## Band gap of SrCaPI (Pmm2) as a function of pressure, and where it meets the target

The question here is at which pressure the band gap of SrCaPI (Pmm2) reaches 0.81 eV, within 0.01 eV. I answered it with PBEsol calculations in the unnamed code. I should say that runs are possible at 0, 1.5, 3 and 4.5 GPa and at nothing in between.

Starting at 0 GPa, the result was 0.68 eV.

The first run was at one end of the available settings, and its result came out too low. That leaves only the settings on one side, so the next run used 1.5 GPa, which gives 0.74 eV.

Going by a straight line through the last two points, the target should be reached near 3.3 GPa. The nearest available setting, 3 GPa, gave 0.79 eV.

Since the last step helped but didn't go far enough, I continued to 4.5 GPa. The result was 0.81 eV.

That meets the target within the tolerance, so there was no need to go further. In all, the search used four runs.